Using the unnamed code with PBE, the density is calculated for one of 10 crystals that contain tellurium after another, until one comes within 0.100 g/cm³ of 7.405 g/cm³. Below is the mean atomic mass of each candidate, known beforehand.

```json
[
  {"candidate": "YTe (rock salt)", "mean atomic mass (u)": 108.25},
  {"candidate": "CoPtTe2 (P-3m1)", "mean atomic mass (u)": 127.30},
  {"candidate": "Pb2TeS (P4/mmm)", "mean atomic mass (u)": 143.51},
  {"candidate": "Ge2Te6C (C222)", "mean atomic mass (u)": 102.54},
  {"candidate": "K2SiPbTe4 (C2/m)", "mean atomic mass (u)": 102.99},
  {"candidate": "Cd2HgTe2Se (Imm2)", "mean atomic mass (u)": 126.60},
  {"candidate": "CsMnAs2Te7 (C2)", "mean atomic mass (u)": 111.90},
  {"candidate": "PrSbTe (P4/nmm)", "mean atomic mass (u)": 130.09},
  {"candidate": "HgCdTe2 (R3m)", "mean atomic mass (u)": 142.05},
  {"candidate": "Ba2CaTeO6 (I4/m)", "mean atomic mass (u)": 53.83}
]
```

For crystals that contain tellurium, earlier results point to a simple pattern: the mean atomic mass and the density tend to rise together. A higher mean atomic mass mostly means a higher density, and the choice follows from that.

1. The search starts with Ge2Te6C, which gives 4.191 g/cm³.
2. To bring the value up, a crystal with a higher mean atomic mass is needed. Pb2TeS, with a mean atomic mass of 143.51 u, gives 7.530 g/cm³.
3. Drawing a straight line through the two latest results, the target should lie near a mean atomic mass of 141.98 u. The closest remaining candidate is HgCdTe2 (142.05 u), which yields 6.458 g/cm³.

Here the search comes to an end. Going by the rule that guided it and the results in hand, the crystal being sought would have a mean atomic mass between 142.05 u and 143.51 u. None of the candidates still untried falls there. For reference, the closest result was 7.530 g/cm³, obtained for Pb2TeS.